# Volume per atom among crystals that contain molybdenum

Goal: a volume per atom of 19.60 Å³, within 0.40 Å³. Candidates: 11 crystals that contain molybdenum. Method: LDA in SIESTA 5.4.2, one candidate per run. Each candidate's mean atomic mass is known in advance. It is given below.

| candidate | structure | mean atomic mass (u) |
|---|---|---|
| Hf2NbMoC4 | Cmm2 | 74.23 |
| Mo4TeSe5S2 | P3m1 | 80.86 |
| TiMo3N2 | Imm2 | 60.62 |
| Mo4Te4SeS3 | Pm | 89.11 |
| W3MoTe2Se6 | P3m1 | 114.71 |
| NbMoSe3S | P3m1 | 76.30 |
| WMoTe4 | P-6m2 | 131.70 |
| MoN | zinc blende | 54.98 |
| ReMoS4 | P-6m2 | 68.40 |
| MoPb2 | P6_222 | 170.12 |
| WMo3 | P2/m | 117.92 |

Earlier results for crystals that contain molybdenum show that a higher mean atomic mass mostly goes with a larger volume per atom. We use this to choose. Start with W3MoTe2Se6. The result is 20.63 Å³. Above the target. The next candidate, Mo4Te4SeS3, has a lower mean atomic mass of 89.11 u. It gives 21.35 Å³. The rule of thumb did not hold for Mo4Te4SeS3. Its result moved away from the target. The mean atomic mass is not all that counts. The search goes on. Since the result lies above the target, NbMoSe3S comes next, with a lower mean atomic mass of 76.30 u. Its value is 19.48 Å³. So this is the crystal we wanted. It meets 19.60 Å³.